In this example we ask at which pressure the Fermi velocity of VNi3 (I4/mmm) reaches 2.730 ×10⁵ m/s, within 0.009 ×10⁵ m/s. We answer the question with calculations using revTPSS in VASP. It should be mentioned that the crystal structures were taken from an earlier relaxation with PBE. Only the settings 0, 4, 8 and 16 GPa are available for the calculations.

At 0 GPa, the calculated value is 2.679 ×10⁵ m/s.

With the first run at an end of the range and its result too low, the remaining candidates lie on one side. 4 GPa is run next and gives 2.728 ×10⁵ m/s. Since this value is close enough to the target of 2.730 ×10⁵ m/s, the search is complete. It took two runs.